The question is simple to state: what biaxial strain in the (0001) plane gives ZnHgSeS (R3m) a density of 6.76 g/cm³, to within 0.01 g/cm³? Calculations with PET-OMAD-S+D3(BJ) in UPET 0.3.1 provide the answer. I can only run the calculation at the following settings: -1, -0.5, 0, +0.5 and +1 %.

The first run, at -1 %, gives 6.88 g/cm³. My result is too high at this point. Since stretching a crystal usually lowers its density, the next setting should be -0.5 %. It gives 6.84 g/cm³. A straight line through the last two runs reaches the target at about +0.50 %. The nearest setting available is +0.5 %, which gives 6.76 g/cm³. This result lies within the tolerance of the target value, so no further run is needed.